**Finding the biaxial strain in the (0001) plane that gives Hf3TiC3N (R3m) a chosen volume per atom**

The task was to set the biaxial strain in the (0001) plane so that Hf3TiC3N (R3m) had a volume per atom of 11.632 Å³, within 0.020 Å³. Calculations with SevenNet-0 in SevenNet answered it. The answer had to come from runs at -1, 0, +1 and +2 %. Those were the only settings allowed.

We started at 0 %. The result was 11.771 Å³. The current value was too high. The next step followed from the fact that stretching a crystal usually gives it more volume. We chose -1 %. It gave 11.643 Å³. This lay within the tolerance of the target, so we stopped.